## Using strain along [1-100] under uniaxial stress to adjust the uniaxial stress of ZrMoN2 (P-3m1)

Calculations with PBE in VASP 6.6.1 are used to answer one question: at which strain along [1-100] under uniaxial stress does ZrMoN2 (P-3m1) reach a uniaxial stress of 3.566 GPa, within 0.700 GPa? Not every setting can be computed. The runs are limited to -2, -1, +1 and +2 %.

Our first run is at +2 %. It yields 7.229 GPa.

Here the result is too high. Since more stretching needs more tensile stress, we can tell where to look rather than guess. The next run uses +1 %, and it yields 3.652 GPa.

The result lies within the tolerance, so no further runs are needed.